Among 8 crystals that contain indium, I wanted one with a band gap of 1.13 eV, to within 0.07 eV. The band gap was calculated with PBE in Quantum ESPRESSO for one candidate at a time. I had the mean atomic mass for every candidate beforehand. Here it is:

| candidate | structure | mean atomic mass (u) |
|---|---|---|
| In2SbN | P3m1 | 91 |
| Zn2Al2GaInO8 | Pm | 36 |
| Al3InCd2O8 | R-3m | 39 |
| Y2AlInN4 | Cm | 47 |
| InNi | CsCl type | 87 |
| Sc3In2N5 | R-3m | 43 |
| In4As2PN | Cm | 82 |
| LuInAg2 | Heusler | 126 |

For crystals that contain indium, earlier results point to a pattern: a higher mean atomic mass usually comes with a smaller band gap. That is what I went by here. First candidate: Zn2Al2GaInO8, with 1.85 eV. That is too high, so next is a crystal with a higher mean atomic mass: In4As2PN, with 82 u. It gives 0.00 eV. From a linear estimate over the last two runs, the mean atomic mass should be about 54 u. The closest remaining candidate is Y2AlInN4 at 47 u, which gives 1.37 eV. After three runs, the search ends without a match. Going by the results so far and the rule I used to pick candidates, the crystal I am after should have a mean atomic mass between 47 u and 82 u, but none of the untried candidates falls in that range. The closest I got was Y2AlInN4, at 1.37 eV.